We search for the strain along [010] under uniaxial stress that brings the volume per atom of ZnCd5Se5S (Cm) to 28.34 Å³. The tolerance is 0.02 Å³. All runs use PET-OMat-S in UPET. We can run at -1.2, 0, +1.2 and +2.4 %. No other settings are possible.

At 0 %, the first run yields 28.16 Å³. So far the result is too low. Since stretching a crystal usually gives it more volume, the next run uses +2.4 %. The result is 28.38 Å³. The target lies between the results at 0 % and +2.4 %. The next run is at +1.2 %, between the two. It gives 28.27 Å³. Neither +1.2 % nor +2.4 % gives a result within the tolerance. Their results lie on either side of 28.34 Å³. Of the two, +2.4 % comes closer, with 28.38 Å³. A straight line through both results meets the target at about +2.0 %.